# Screening crystals that contain hafnium for a given elastic constant C11

Among 10 crystals that contain hafnium, one with an elastic constant C11 of 79 GPa within 3 GPa is sought. Each candidate is calculated separately using PBE+D3(BJ) in GPAW.

From earlier calculations, the mean nearest-neighbour distance of each candidate is known. The values are given in the following table.

| candidate | structure | mean nearest-neighbour distance (Å) |
|---|---|---|
| HfSiSe | P4/nmm | 2.6637 |
| Hf2SeS3 | P3m1 | 2.5630 |
| HfSe2 | CdI2 type | 2.6690 |
| HfSnS4 | P-3m1 | 2.5597 |
| HfTe2 | CdI2 type | 2.8690 |
| ZrHfSe2S2 | P3m1 | 2.5896 |
| Hf2Se3S | P-3m1 | 2.6261 |
| HfS2 | CdI2 type | 2.5413 |
| ZrHfSeS3 | P3m1 | 2.5687 |
| HfSnTe4 | P-3m1 | 2.9093 |

For crystals that contain hafnium, earlier results indicate that the elastic constant C11 is mostly lower when the mean nearest-neighbour distance is larger. This rule guided the next choice.

1. The search begins with HfSnTe4, which gives 72 GPa.
2. Because the result is too low, HfTe2 is calculated next, as its mean nearest-neighbour distance of 2.8690 Å is smaller. It gives 79 GPa.

HfTe2 gives 79 GPa and meets the target after two runs.